Among 11 crystals of two elements, the one with a density of 8.874 g/cm³, within 0.400 g/cm³, was sought. The density was calculated for one candidate at a time with r2SCAN in ABINIT. Known values of mean atomic mass for the candidates are given in the table.

| candidate | structure | mean atomic mass (u) |
|---|---|---|
| TiMo | Cmmm | 71.91 |
| TiSi | Amm2 | 37.98 |
| MoSi2 | I4/mmm | 50.71 |
| PtTe | R-3m | 161.34 |
| LiO | P4/mmm | 11.47 |
| BiO | R3m | 112.49 |
| TiAl3 | Pmm2 | 32.20 |
| PtSn | NiAs type | 156.90 |
| AlAs | wurtzite | 50.95 |
| CuAu | R-3m | 130.26 |
| TiO2 | P4_2/mnm | 26.62 |

The selection was guided by earlier results for crystals of two elements, in which a higher mean atomic mass is mostly accompanied by a higher density. A value of 7.548 g/cm³ was obtained for the first candidate, TiMo. A crystal with a higher mean atomic mass was needed after this low value, and BiO, at 112.49 u, was calculated, giving 8.794 g/cm³. Since the result corresponds to the target of 8.874 g/cm³, this crystal was taken as the one sought.